Which of the crystals of space group R3m has the density we want

Among 15 crystals of space group R3m, is there one whose density comes to 4.790 g/cm³, within 0.100 g/cm³? The density of each candidate is worked out in turn, using PBE+D3 in VASP.

The candidates and their known values of mean atomic mass are these:

| candidate | mean atomic mass (u) |
|---|---|
| AgInTe2 | 119.47 |
| Ga2AsP | 61.34 |
| BiSbTe3 | 142.71 |
| MgSiN2 | 20.10 |
| In2SeS | 85.17 |
| Ga2SeS | 62.62 |
| Be3CdSeS3 | 39.32 |
| AlBPN | 20.69 |
| AlInP2 | 50.94 |
| InSe | 96.90 |
| AlInAs2 | 72.91 |
| InAlSb2 | 96.33 |
| B2SbP | 43.59 |
| MgZnO2 | 30.42 |
| InBP2 | 46.89 |

The choice is guided by what earlier results show for crystals of space group R3m: those with a higher mean atomic mass mostly also have a higher density.

Beginning with AgInTe2, we obtain a density of 5.881 g/cm³. Since the value is above the target, a crystal with a lower mean atomic mass comes next. In2SeS, whose mean atomic mass is 85.17 u, yields 5.003 g/cm³. A straight line through the last two points suggests a mean atomic mass near 76.85 u. Of those left, AlInAs2 (72.91 u) comes closest, and yields 4.683 g/cm³. Here the search runs out of candidates. The guiding rule and the figures gathered over three runs suggest that the crystal in question ought to have a mean atomic mass between 72.91 u and 85.17 u. None of the untried crystals falls within those bounds, however. The best result remains that of AlInAs2, at 4.683 g/cm³.